## Determination of the strain along [001] under uniaxial stress required for a target mean nearest-neighbour distance in GaIn2Sb2P (I-4m2)

The strain along [001] under uniaxial stress at which the mean nearest-neighbour distance of GaIn2Sb2P (I-4m2) reaches 2.6297 Å, within 0.0005 Å, was determined from r2SCAN calculations performed with the unnamed plane-wave code. The available settings are restricted to -2, -1, 0, +1 and +2 %.

A value of 2.6319 Å resulted from the initial run at 0 %.

The value obtained so far was too high. Since stretching a crystal usually moves its atoms apart, the search moved to -2 %, which gave 2.6279 Å.

A linear estimate from the previous two runs suggests -1.1 %. Accordingly, -1 % was chosen as the nearest available setting, yielding 2.6298 Å.

This is within the tolerance, and the search was therefore ended.